Sought: the biaxial strain in the (001) plane at which Cd4Te3Se (P-43m) has a mean nearest-neighbour distance of 2.701 Å, within 0.001 Å. Calculations with bond-order in LAMMPS 22 Jul 2025. Only the settings -1.6, -0.8, 0, +0.8 and +1.6 % are available for runs.

At 0 %: 2.707 Å. -0.8 % comes next, because the value is too high and stretching a crystal usually moves its atoms apart. It yields 2.701 Å. The search is complete after two runs, as this result lies within tolerance.